**Finding the shear strain between [001] and [100] that gives SrIn2Pt (Cmcm) the wanted mean nearest-neighbour distance**

Goal: find the shear strain between [001] and [100] at which the mean nearest-neighbour distance of SrIn2Pt (Cmcm) is 2.8598 Å, give or take 0.0010 Å. The calculations are done with PET-MAD-S 1.6 in UPET. Only a fixed set of settings is available for runs, namely 0, +1.5, +3 and +4.5 %.

The first result, at 0 %, is 2.8873 Å. With the first run at one end of the range and its value too high, the remaining choices all lie on one side. Running +3 % gives 2.8716 Å. A linear estimate from the last two runs gives about +5.3 %. The nearest setting we can use is +4.5 %, and it gives 2.8600 Å. The target of 2.8598 Å is met within the tolerance, and the search ends here.